**Adjusting biaxial strain in the (100) plane to reach a chosen mean nearest-neighbour distance for AlGaIn2P4 (I-4)**

This search looks for the biaxial strain in the (100) plane giving AlGaIn2P4 (I-4) a mean nearest-neighbour distance of 2.4157 Å, with a tolerance of 0.0020 Å. Each run is a PBEsol calculation in VASP. We can run at -2, -1, 0, +1 and +2 % and at no other settings.

We begin at 0 %, which gives 2.4082 Å. +2 % was chosen next because stretching a crystal usually moves its atoms apart and the last value was too low. It comes out at 2.4239 Å.

By a linear estimate the target sits at about +1.0 %, so the next run is at the nearest available setting, +1 %. Result: 2.4161 Å. That is within the tolerance of the target, so the search stops here after three runs.